Which of 12 films with (11-20) faces has an ionisation energy of 5.08 eV, within 0.10 eV? The ionisation energy is calculated for one candidate at a time, with PBE in SIESTA. All calculations were performed on structures previously relaxed with PBEsol.

Earlier calculations provide the band gap of every candidate. The values are shown below.

| candidate | crystal structure | film | band gap (eV) |
|---|---|---|---|
| Y2Al5In3N10(11-20) | – | 8 Å, Y at the surface | 1.611 |
| Si2Sn(11-20) | P3m1 | 4.1 Å, H-capped | 2.082 |
| Mn3Cd2Te5(11-20) | R3m | 9.0 Å | 0.151 |
| ZnSiN2(11-20) | R3m | 4.6 Å | 1.029 |
| MnZnTe2(11-20) | R3m | 6.5 Å | 0.158 |
| Si2Ge3Sn(11-20) | P3m1 | 8.1 Å, H-capped | 1.301 |
| ZnS(11-20) | P6_3mc | 7.6 Å | 3.118 |
| Ge(11-20) | P6_3/mmc | 4.0 Å, H-capped | 2.938 |
| Ca4Sb2Se(11-20) | P-6m2 | 7.4 Å | 0.778 |
| In3Sb2As(11-20) | P3m1 | 9.0 Å | 0.877 |
| MgZn2CdS4(11-20) | P3m1 | 7.8 Å | 2.847 |
| Zn3Hg2SeS4(11-20) | R3m | 7.9 Å | 1.938 |

In the earlier results for films with (11-20) faces, the ionisation energy was mostly higher for crystals whose band gap is larger. This trend guided the order in which candidates were examined. The search begins with Ca4Sb2Se(11-20), which gives 3.25 eV. A crystal with a larger band gap is required, as the last value is too low. MgZn2CdS4(11-20), whose band gap is 2.847 eV, yields 6.29 eV. A straight line through the last two results puts the target at a band gap of about 2.023 eV. Of the remaining candidates, Si2Sn(11-20) comes closest (2.082 eV), and it gives 4.97 eV. For the band gap, the data obtained so far and the rule guiding the search place the wanted crystal between 2.082 eV and 2.847 eV. No untried candidate is found in this range, and the search is therefore closed without a match. Across three runs, the result nearest to 5.08 eV was recorded for Si2Sn(11-20), at 4.97 eV.